Goal: among 10 films with (11-20) faces, find one whose electron affinity is 3.95 eV within 0.05 eV. Method: PBE calculations in VASP, one candidate after another. The crystal structures were relaxed beforehand with a different method, r2SCAN. Earlier calculations give the band gap of each candidate, as listed below.

| candidate | crystal structure | film | band gap (eV) |
|---|---|---|---|
| Zr2HfS6(11-20) | P-3m1 | 9.4 Å | 0.293 |
| Si3Ge2Sn(11-20) | P3m1 | 4.0 Å, H-capped | 2.053 |
| MgZnO2(11-20) | R-3m | 7.5 Å | 0.746 |
| CaCd2P2(11-20) | P-3m1 | 4.3 Å | 1.165 |
| BaNa2S2(11-20) | P-3m1 | 13.6 Å | 2.485 |
| Al2PN(11-20) | P3m1 | 5.2 Å | 1.440 |
| GeSnTeSe(11-20) | R3m | 4.2 Å | 0.909 |
| ScAlO3(11-20) | R3c | 5.1 Å | 3.562 |
| InP(11-20) | wurtzite | 8.3 Å | 1.498 |
| CdSe(11-20) | wurtzite | 6.4 Å | 1.765 |

Among films with (11-20) faces, a larger band gap mostly goes with a smaller electron affinity, as earlier results show. We use this to choose among the candidates.

Candidate 1 is BaNa2S2(11-20), with a calculated electron affinity of 1.89 eV. The value is short of the target, so a crystal with a smaller band gap comes next. For MgZnO2(11-20), with 0.746 eV, the result is 3.96 eV. The value is within the tolerance. This crystal is therefore the one sought, and the search ends after two runs.